Target band gap: 6.32 eV, within 0.20 eV. Candidates: 14 crystals that contain aluminium. Calculated one by one, revPBE+D3(BJ), SIESTA. Known mean atomic mass for each candidate:

| candidate | structure | mean atomic mass (u) |
|---|---|---|
| Al8Te2Se3S3 | P3m1 | 50 |
| Al2CdS4 | spinel | 42 |
| AlAs | zinc blende | 51 |
| ZnAl2S4 | spinel | 35 |
| Al2O3 | R-3c | 20 |
| ZnAl2S4 | R3m | 35 |
| AlInSbAs | Pm | 85 |
| Al3AsP2 | P3m1 | 36 |
| Al2InAs3 | P3m1 | 66 |
| AlInO3 | R3c | 38 |
| Al2SeS | P-3m1 | 41 |
| Al2AsP | P-4m2 | 40 |
| AlN | wurtzite | 20 |
| AlIn3O6 | R3 | 47 |

We pick using a trend seen before in crystals that contain aluminium. Those with a higher mean atomic mass mostly have a smaller band gap. The trend is not assumed beyond crystals that contain aluminium.

First candidate: Al2SeS. Band gap: 1.11 eV.

Too low a result points to a lower mean atomic mass, and Al2O3, at 20 u, is calculated next, yielding 6.20 eV.

This crystal is the one we wanted. Search done after two runs.